Using Quantum ESPRESSO with PBEsol, we search for the biaxial strain in the (0001) plane at which the mean nearest-neighbour distance of GaBPN (P3m1) equals 1.792 Å, allowing 0.001 Å. Runs can be performed at 0, +1.2, +2.4 and +3.6 %, but not at any intermediate setting.

Our first run is at 0 % and gives 1.773 Å. Given that stretching a crystal usually moves its atoms apart, we step from a result that is too low to +2.4 %. There we find 1.792 Å. This matches the target of 1.792 Å within the tolerance, so the search ends.